### Minimum direct gap screening across crystals that contain arsenic

The aim is to find, among 9 crystals that contain arsenic, one with a minimum direct gap of 1.6 eV (tolerance 0.1 eV). Each candidate is calculated in turn with revTPSS in VASP. The input structures are PBEsol-relaxed. Mean atomic mass is available for all candidates beforehand:

```
candidate            mean atomic mass (u)
Al2Ga2B3As7 (I-4m2)                    54
Rb2AgAsO4 (P2_1/m)                     52
AlIn2As3 (Imm2)                        80
Ga5As4P (R3m)                          68
Si2As2O (Cmc2_1)                       44
AlGaIn2As4 (Cm)                        78
SrCd2As2 (P-3m1)                       92
In2AsP (P3m1)                          84
Al2AsN (Cm)                            36
```

Among crystals that contain arsenic, a higher mean atomic mass has mostly gone with a smaller minimum direct gap in earlier results, so the search uses that.

SrCd2As2 first: 0.4 eV. Too low, so next a crystal with a lower mean atomic mass: Rb2AgAsO4 (52 u), which gives 1.6 eV. This crystal meets the target within the tolerance. Total: two runs.